## Adjustment of strain along a shortest lattice vector under uniaxial stress toward a set band gap for TiPt2Se4S2 (single layer)

At which strain along a shortest lattice vector under uniaxial stress does the band gap of TiPt2Se4S2 (single layer) come to 0.630 eV, within 0.010 eV? This was answered with LDA calculations in SIESTA. All structures were taken from prior relaxations with r2SCAN. Runs were possible only at -2, -1, 0, +1 and +2 %.

Run 1 was made at 0 % and gave 0.580 eV.

Since the result was too low and the direction was not yet known, a run at -1 % was added. It returned 0.529 eV.

A straight line through the two latest runs gave about +1.0 % for the target, so the next run was at +1 %, the closest available. It gave 0.636 eV.

This was within the tolerance, and the search for 0.630 eV ended after three runs.